The aim is to find, among 11 crystals that contain strontium, a crystal whose volume per atom is 22.36 Å³ to within 0.80 Å³. Each candidate is calculated in turn with rev-vdW-DF2 using Quantum ESPRESSO.

The table below gives the mean atomic mass of each candidate, which is already available.

| candidate | structure | mean atomic mass (u) |
|---|---|---|
| SrPbBr4 | P4/nmm | 102 |
| SrPbSbI | R3m | 136 |
| Na4SrTe2F2 | P4/mmm | 53 |
| SrAl2Si2 | P-3m1 | 40 |
| SrBeF4 | Pmmn | 29 |
| SrPbAsI | R3m | 124 |
| SrPbCl4 | P4/nmm | 73 |
| SrPbPI | R3m | 113 |
| SrBiS2F | P4/nmm | 76 |
| SrPbH4 | P4/nmm | 50 |
| SrCaBr4 | P4/nmm | 75 |

Since earlier results for crystals that contain strontium show that a higher mean atomic mass mostly comes with a larger volume per atom, that relation is used to decide which candidate to try.

SrPbH4 was calculated first and gives a volume per atom of 14.81 Å³.

Being too low, this calls for a candidate with a mean atomic mass that is higher. SrBiS2F, at 76 u, gives 22.86 Å³.

This crystal fits the requirement, so no further candidates need to be checked.